At which biaxial strain in the (0001) plane does the volume per atom of ZrCo6Ge6 (P6/mmm) come to 13.18 Å³, within 0.05 Å³? Calculations with PET-MAD-S 1.6, carried out in UPET, are used to answer this. The settings for which runs can be made are limited to -1.5, 0, +1.5 and +3 %. Values between or beyond these cannot be calculated.

A first run is made at 0 %. It gives 12.89 Å³.

The result so far is too low, and since stretching a crystal usually gives it more volume, the setting +3 % is the appropriate next step. It gives 13.50 Å³.

A straight line through the last two runs reaches the target at about +1.4 %. The nearest available setting is +1.5 %, which gives 13.19 Å³.

This result is acceptable within the tolerance, which ends the search.